My aim was a crystal with a change in volume per atom of 3.2 %, within 0.6 %, chosen from 8 point defects in crystals that contain oxygen. I calculated each candidate's change in volume per atom in turn with WC in Quantum ESPRESSO. The table below lists the distance to the site's neighbours for every candidate, taken from earlier calculations.

| candidate | crystal structure | defect | mean distance to neighbours (Å) |
|---|---|---|---|
| GeO2 | rutile | 25% F | 2.22 |
| KLaTi2O6 | P4/mmm | 16.7% N | 2.02 |
| SrTiO3 | cubic perovskite | Ni-doped, cell of 40 atoms | 1.90 |
| LiNbO3 | R3c | 25% Cu | 2.39 |
| Ba2PbO4 | I4/mmm | 25% Cl | 2.61 |
| SiO2 | P4_12_12 | 25% Fe | 1.77 |
| LaAlO3 | R-3c | 25% Ni | 1.94 |
| MgAlGaO4 | R3m | 25% N | 2.04 |

For point defects in crystals that contain oxygen, earlier results show a clear tendency: a larger distance to the site's neighbours mostly comes with a larger change in volume per atom. I let this guide the choice.

The search opens with LaAlO3 with 25% Ni, whose change in volume per atom turns out to be 0.7 %.

Since the value is too low, I chose KLaTi2O6 with 16.7% N, with a distance to the site's neighbours of 2.02 Å, which is larger. The result is 1.8 %.

A straight line through the last two results puts the target at a distance to the site's neighbours of about 2.12 Å. Of the remaining candidates, MgAlGaO4 with 25% N comes nearest (2.04 Å), and it gives 3.4 %.

This is the crystal I was looking for, and the search ends after three runs.